## Locating the strain along [1-100] under uniaxial stress at which SrGa2 (P6/mmm) attains a prescribed Fermi velocity

The question here is at which strain along [1-100] under uniaxial stress the Fermi velocity of SrGa2 (P6/mmm) reaches 5.787 ×10⁵ m/s, within 0.020 ×10⁵ m/s, and calculations with r2SCAN in GPAW are used to answer it. Only the settings 0, +1.5, +3 and +4.5 % are open to calculation, which means that the value in question has to be located within this fixed set.

Starting at 0 %, one obtains 6.111 ×10⁵ m/s.

The search began at an end of the available settings, where the result proved too high. With every remaining option on the opposite side, the natural next step was +3 %, and it produced 5.781 ×10⁵ m/s.

With this value inside the tolerance, the search comes to an end.